### Picking one of the crystals of space group R3m by its density of states near the Fermi level

The search runs over 15 crystals of space group R3m. The target density of states near the Fermi level is 0.40 states/eV per atom, within 0.02 states/eV per atom. One candidate at a time gets an LDA calculation in VASP. First, the known values. Earlier calculations give each candidate's volume per atom, as listed here.

| candidate | volume per atom (Å³) |
|---|---|
| NiPtSe2 | 17.230 |
| Ta2V2SiC3 | 11.123 |
| ZrTiSi | 18.537 |
| GaAgSO | 13.664 |
| CuSnSb2 | 28.127 |
| Si5Sn3 | 24.646 |
| SiGe3Sn | 23.832 |
| Ge3Sn | 25.424 |
| InBAs2 | 19.956 |
| SiSnPb3 | 34.174 |
| Al4Sb2AsN | 22.006 |
| TiMoCN | 9.642 |
| InBP2 | 17.520 |
| Si3Ge4Sn | 22.464 |
| Ge9C | 20.134 |

We can lean on earlier results for crystals of space group R3m. In those, the density of states near the Fermi level is mostly lower where the volume per atom is larger. So we pick candidates with that in mind.

The search begins with Ge9C. Its density of states near the Fermi level is 0.08 states/eV per atom.

Too low. We move to TiMoCN, whose volume per atom is smaller at 9.642 Å³. That gives 0.39 states/eV per atom.

This is close enough to 0.40 states/eV per atom. So this crystal is the one we wanted.